For a set of 13 crystals that contain aluminium, the task is to find one with an effective hole mass of 1.97 mₑ, within 0.05 mₑ. Candidates are calculated one by one with PBEsol in VASP 6.6.1. The table below lists the minimum direct gap of every candidate, taken from earlier calculations.

```json
[
  {"candidate": "Sc4Al2GaInN8 (P2/m)", "minimum direct gap (eV)": 0.77},
  {"candidate": "Al3Ga2As4P (R3m)", "minimum direct gap (eV)": 1.17},
  {"candidate": "Al6GaInN8 (Pm)", "minimum direct gap (eV)": 2.45},
  {"candidate": "Al3Ga2As2P3 (R3m)", "minimum direct gap (eV)": 1.29},
  {"candidate": "AlIn3P4 (P-43m)", "minimum direct gap (eV)": 1.20},
  {"candidate": "AlInAs2 (F-43m)", "minimum direct gap (eV)": 0.60},
  {"candidate": "ScAl2InN4 (R3m)", "minimum direct gap (eV)": 2.37},
  {"candidate": "LaAl2BiO6 (P4/nbm)", "minimum direct gap (eV)": 3.18},
  {"candidate": "AlBSbAs (R3m)", "minimum direct gap (eV)": 1.14},
  {"candidate": "Sc3Al2InN6 (P31m)", "minimum direct gap (eV)": 2.44},
  {"candidate": "LiZnAlF6 (P312)", "minimum direct gap (eV)": 6.13},
  {"candidate": "Al5AsP4 (R3m)", "minimum direct gap (eV)": 2.20},
  {"candidate": "Al2Ga3As5 (I-4m2)", "minimum direct gap (eV)": 0.93}
]
```

The next candidate was chosen using a trend from earlier results for crystals that contain aluminium: a larger minimum direct gap mostly goes with a larger effective hole mass.

The first calculation, for AlIn3P4, gives 0.22 mₑ. The value lies below the target. The next candidate, LiZnAlF6, has a larger minimum direct gap of 6.13 eV and gives 1.95 mₑ. The result matches the target of 1.97 mₑ within the tolerance, so this crystal is the one sought.